Using PBE in VASP 6.6.1, runs at several settings of the share of Na replaced by Li are made until the refractive index of NaCNO (R3m) lies within 0.004 of 1.478. The available settings are limited to 0, 33.3, 66.7 and 100 %.

At 66.7 %, the first run yields 1.528. Being above the target, this result alone does not show which way to move. A run at 100 % gives 1.576. Drawing a straight line through the last two results gives about 32 % for the target. We use 33.3 %, the nearest available setting, and obtain 1.486. The value moved toward the target without reaching it. A run further on, at 0 %, gives 1.464. Between the adjacent settings 0 % and 33.3 % the result crosses 1.478, but neither run is within the tolerance. Of the two, 33.3 % comes closest with 1.486. Interpolating linearly, the target would be reached near 21 %.